Searching crystals of three elements for a target volume per atom

Among 10 crystals of three elements, we seek one whose volume per atom is 10.34 Å³ within 0.60 Å³, calculating candidates one by one with PET-OMAD-S in UPET. The table gives the known mean atomic mass of every candidate.

<table>
<tr><th>candidate</th><th>structure</th><th>mean atomic mass (u)</th></tr>
<tr><td>AlInTe3</td><td>R-3</td><td>105</td></tr>
<tr><td>La2Zr2O7</td><td>Fd-3m</td><td>52</td></tr>
<tr><td>Al2SbAs</td><td>F-43m</td><td>63</td></tr>
<tr><td>InBiS3</td><td>R3c</td><td>84</td></tr>
<tr><td>GaMoAs</td><td>I4mm</td><td>80</td></tr>
<tr><td>VW4Si10</td><td>I4/mmm</td><td>71</td></tr>
<tr><td>Zn2CdS3</td><td>P3m1</td><td>57</td></tr>
<tr><td>B5P3N2</td><td>Imm2</td><td>17</td></tr>
<tr><td>SiP2O7</td><td>P6_3/m</td><td>20</td></tr>
<tr><td>Pd5Si3Ge2</td><td>C2/m</td><td>76</td></tr>
</table>

For crystals of three elements, earlier results link a higher mean atomic mass with a larger volume per atom in most cases, which indicates where to look next.

Calculation starts with La2Zr2O7, whose volume per atom comes out at 14.49 Å³.

This is too high, so a crystal with a lower mean atomic mass is next: SiP2O7, with 20 u. It gives 11.77 Å³.

The next candidate, B5P3N2, has a lower mean atomic mass of 17 u, chosen because the last result was too high. Its result is 9.11 Å³.

At this point the search is closed without a result. Its guiding rule and the values obtained so far require mean atomic mass between 17 u and 20 u. The untried candidates all lie outside this window. The nearest computed value was B5P3N2's, at 9.11 Å³.